## Biaxial strain in the (0001) plane needed for a chosen in-plane stress in HfSnO4 (P-3m1)

Target: an in-plane stress of 4.266 GPa for HfSnO4 (P-3m1), within 0.800 GPa. I vary the biaxial strain in the (0001) plane and calculate with PBE+D3(BJ), using VASP. I can only run the calculation at -2, -1, +1 and +2 %.

Starting point −1 %. Result: −4.170 GPa. So far the result is too low. I know that more stretching needs more tensile stress. That points to +1 %, and there I got 3.893 GPa. This result is within the tolerance, so no further runs are needed.